Which share of In replaced by Sc brings the mean nearest-neighbour distance of InN (rock salt) to 2.300 Å, within 0.003 Å? LAK calculations in VASP give the answer. Settings are limited to 0, 25, 50, 75 and 100 %.

The first run, at 0 %, gives 2.354 Å. Because the first run already sits at the end of the available range and its result is too high, the search continues on the one remaining side with 50 %, which yields 2.306 Å. Moving further in the same direction, to 75 %, gives 2.292 Å. The search ends without a match. Of 50 % and 75 %, whose results enclose the target 2.300 Å, 50 % is closer with 2.306 Å, but still outside tolerance. A linear estimate places the target at about 61 %.

All runs described above, in the order they were made:

| share replaced (%) | mean nearest-neighbour distance (Å) |
|---|---|
| 0 | 2.354 |
| 50 | 2.306 |
| 75 | 2.292 |